The aim is to find the share of As replaced by P at which In2BAs3 (Imm2) has a mean nearest-neighbour distance of 2.1979 Å, to within 0.0050 Å. I use PET-OMAD-S in UPET 0.3.1. The settings I can compute are limited to 0, 16.7, 50, 83.3 and 100 %.

The first run, at 0 %, gives 2.2763 Å.

My first run used the setting at one end of the range, and its result came out too high. That leaves only settings on one side, so I ran 50 % next, which gives 2.1962 Å.

That is within the tolerance, so the search ends here.